Which biaxial strain in the (0001) plane gives AlAgS2 (P6_3/mmc) a band gap of 2.20 eV, to within 0.01 eV? r2SCAN runs in the unnamed plane-wave code settle this. Runs are possible only at the following settings: 0, +1, +2 and +3 %.

Starting at 0 %, the result is 2.12 eV. With the first run at the edge of the range already too low, the remaining candidates all lie on one side. The next is +2 %, with 2.25 eV. By a straight line through the last two points, the target lies at about +1.2 %. +1 % is nearest and gives 2.19 eV. This matches the target of 2.20 eV within the tolerance, so the search ends after three runs.